The aim here is to find the pressure at which AlB2As3 (P-6m2) attains a mean nearest-neighbour distance of 2.0573 Å, to within 0.0020 Å. The answer comes from calculations with PBE+D3(BJ), run in VASP. Within this study, a crystal can be computed at 0, 2, 4, 6 and 8 GPa only.

Starting at 0 GPa gives a value of 2.0949 Å. It is well established that pressure usually brings the atoms closer together. As the current result was too high, the setting 4 GPa was the sensible next choice, and it returned 2.0740 Å. A straight line through the previous two results meets the target at approximately 7.2 GPa. Running at the nearest available setting, 8 GPa, gives 2.0563 Å. This meets the target within the tolerance, and three runs were needed in all.

The following table summarises each of these runs in turn, from the first to the last.

| pressure (GPa) | mean nearest-neighbour distance (Å) |
|---|---|
| 0 | 2.0949 |
| 4 | 2.0740 |
| 8 | 2.0563 |